At which strain along [001] under uniaxial stress does the uniaxial stress of WMoSi4 (C2/m) reach −4.76 GPa, within 1.00 GPa? We answer this with calculations using PET-MAD-S 1.6 in UPET. For this question, the set of allowed settings is fixed: -3, -1.5, +1.5 and +3 %.

At +1.5 %, the first run gives 4.87 GPa. The next run uses −3 % and gives −10.57 GPa. This choice follows from two facts: the value so far is too high, and more stretching needs more tensile stress. A linear estimate from the last two runs puts the target near −1.3 %. We use the closest available setting, −1.5 %. It gives −4.89 GPa. The value is close enough to the target of −4.76 GPa, so no further run is needed.